### Which share of Fe replaced by Mn gives Fe (fcc) the wanted maximum zone-centre vibration frequency

The question was at which share of Fe replaced by Mn the maximum zone-centre vibration frequency of Fe (fcc) reached 197 cm⁻¹, within 2 cm⁻¹. We answered it with PET-OMAD-S calculations in UPET. We could run the calculations at 0, 25, 50, 75 and 100 % and at no other settings.

At 50 %, the first run gave 219 cm⁻¹. This was too high. With one run only, the direction was unknown. A run at 75 % gave 221 cm⁻¹. The step led away from the target. On the other side, at 25 %, we got 215 cm⁻¹. Still short of the target, but in the right direction. We continued to 0 %, which gave 198 cm⁻¹. This was within the tolerance. The search stopped.